This section locates the share of O replaced by N at which the calculated lattice parameter c of Sr3Ti2O7 (I4/mmm) equals 20.581 Å, within 0.001 Å. All runs use CHGNet 0.3.0 in the chgnet package. Only the settings 0, 3.57, 7.14 and 14.29 % are admissible for the calculations.

A first calculation at 0 % returns 20.512 Å. The first run used a setting at one end of the available range and gave a value below the target, so only settings on one side remain. The next run, at 3.57 %, gives 20.578 Å. Right direction, insufficient step: we continue to 7.14 % and obtain 20.585 Å. The search ends without a matching setting. Adjacent settings 3.57 % and 7.14 % bracket the target of 20.581 Å, yet both miss the tolerance. The nearer result belongs to 3.57 % (20.578 Å), and interpolation gives an estimate of about 5.1 %.